## The strain along [001] under uniaxial stress at which Au2O3 (Fdd2) reaches a target effective hole mass

The aim is to find the strain along [001] under uniaxial stress at which the effective hole mass of Au2O3 (Fdd2) reaches 2.231 mₑ, to within 0.004 mₑ. The effective hole mass is calculated with AM05 in SIESTA. Calculations are available only at the following settings: 0, +0.8, +1.6 and +2.4 %.

The first setting tried is 0 %, and the value there is 2.211 mₑ. The search proceeds to +0.8 % and obtains 2.228 mₑ. This follows from the first run, made at the edge of the range, having returned too low a value, which left only one side to explore. This is within the tolerance, and the search ends after two runs.